The task is to determine the strain along [100] under uniaxial stress that brings the transverse strain of ZrO2 (P4_2/nmc) to 0.24 % within 0.05 %. All runs use PET-OMAD-S in UPET. The accessible settings are limited to -1.6, -0.8, +0.8 and +1.6 %.

A first calculation at +0.8 % returns −0.26 %. Status: too low. Because a crystal that is stretched in one direction usually shrinks across it, the search moves to −1.6 %, which yields 0.54 %. Drawing a straight line through the last two points puts the target near −0.70 %. The run at −0.8 %, the closest available setting, gives 0.26 %. This satisfies the tolerance, so no further runs are needed. Total: three runs.

All runs described above are listed below in the order in which they were made.

```
strain (%)  transverse strain (%)
0.8                         −0.26
−1.6                         0.54
−0.8                         0.26
```